## Screening crystals that contain lanthanum by band gap

Which of 11 crystals that contain lanthanum has a band gap of 1.517 eV, within 0.100 eV? The band gap is calculated for one candidate at a time, with revTPSS in VASP. The geometry was not relaxed here. That step used PBEsol beforehand. The table lists the known mean atomic mass of each candidate:

```
candidate,structure,mean atomic mass (u)
LaSn2,Cmce,125.44
La2PtO4,I4/mmm,76.70
La2YAlO6,R-3,48.97
LaCd2SbO6,R-3,58.15
LaAuSb2,P4/nmm,144.85
LaInTeS,R3m,103.35
SrLa2Cu2O6,I4/mmm,53.50
NaLaTaAlO6,F-43m,46.58
LaZn2SbO6,R-3,48.74
LaPd,Cmcm,122.66
LaBi2,Cmce,185.62
```

Earlier results for crystals that contain lanthanum show a trend. Those with a higher mean atomic mass mostly have a smaller band gap. This guides the choice. We start with LaPd. The result is 0.000 eV. That is too low. So a crystal with a lower mean atomic mass comes next: La2PtO4, whose mean atomic mass is 76.70 u. It gives 0.000 eV. The value is below the target. Next is LaZn2SbO6, with a lower mean atomic mass of 48.74 u. It gives 2.875 eV. Linear estimate: mean atomic mass near 61.95 u. Of the remaining crystals, LaCd2SbO6 is closest (58.15 u). The calculation gives 1.968 eV. After four runs, no match has turned up. The guiding rule, together with these results, places the wanted mean atomic mass between 58.15 u and 76.70 u. No candidate left to try lies inside that window. Of all the crystals computed, LaCd2SbO6 came nearest, with 1.968 eV.